At which pressure does the density of BaSrZr2S6 (P-6m2) come to 4.212 g/cm³, within 0.008 g/cm³? This was answered with PBEsol calculations in GPAW 26.7.0. Runs were possible only at 0, 0.5, 1 and 2 GPa.

The first run, at 0 GPa, gave 4.169 g/cm³.

It is known that pressure raises the density. Because the current value was too low, 0.5 GPa was chosen next. It gave 4.212 g/cm³.

As this lay within the tolerance, the search stopped here, having used two runs.